Finding the pressure that gives MgSnN2 (R3m) a wanted change in volume per atom

The task: find the pressure at which MgSnN2 (R3m) has a change in volume per atom of −4.4 %, to within 0.3 %. Each run is a PET-OMAD-S calculation in UPET. Only the settings 2.5, 5, 7.5 and 10 GPa are available for runs.

Start with 5 GPa: the result is −3.8 %. The result lies above the target. A second run at 7.5 GPa shows which way to go: it gives −5.4 %. Here the search ends without a match. The results for 5 GPa and 7.5 GPa bracket −4.4 %, but neither is close enough. The best available is 5 GPa, giving −3.8 %. Straight-line interpolation puts the target at about 5.9 GPa.